# Search among crystals that contain zinc for a target band gap

Among 8 crystals that contain zinc, a crystal with a band gap of 3.3 eV, within 0.1 eV, is sought. Each band gap comes from an HSE06 calculation in VASP 6.6.1, done one candidate after another. Relaxation of the structures had been done with PBE in advance.

Known values of mean atomic mass for all candidates are as follows.

| candidate | structure | mean atomic mass (u) |
|---|---|---|
| Zn2GeSnO6 | R3 | 41.8 |
| Zn5PbSe3S3 | P3m1 | 72.3 |
| Mg3ZnO4 | C2/c | 25.3 |
| Zn3Al2O6 | R3m | 31.5 |
| Zn2Cd6Se5S3 | Cm | 81.0 |
| MgZn2O3 | P3m1 | 33.8 |
| MnZnTeO | P3m1 | 66.0 |
| Mn6Zn2CN | P4/mmm | 48.6 |

Among crystals that contain zinc, a higher mean atomic mass has mostly gone with a smaller band gap in earlier results. The search uses this as a guide.

The first candidate is Mn6Zn2CN, with a band gap of 0.0 eV.

Too low. Next comes Mg3ZnO4, whose mean atomic mass is lower at 25.3 u, and it gives 4.8 eV.

The last two results, joined by a straight line, suggest a mean atomic mass near 32.6 u. Next is Zn3Al2O6 (31.5 u), the closest remaining, with 3.3 eV.

This is within the tolerance of the target, so this crystal is the one sought.